# Target volume per atom of H4CSN2 (Pnma): scan in pressure

For H4CSN2 (Pnma), the pressure is varied until the volume per atom is within 0.1 Å³ of 8.6 Å³. All runs use r2SCAN+D4 in the unnamed plane-wave code. No runs are provided outside the set 0, 1.5, 3 and 4.5 GPa.

At 3 GPa, the first calculation yields 9.0 Å³. Value so far: too high. Physically, pressure lowers the volume per atom. The search therefore moves to 4.5 GPa, with the result 8.6 Å³. This is within the tolerance, and the search ends.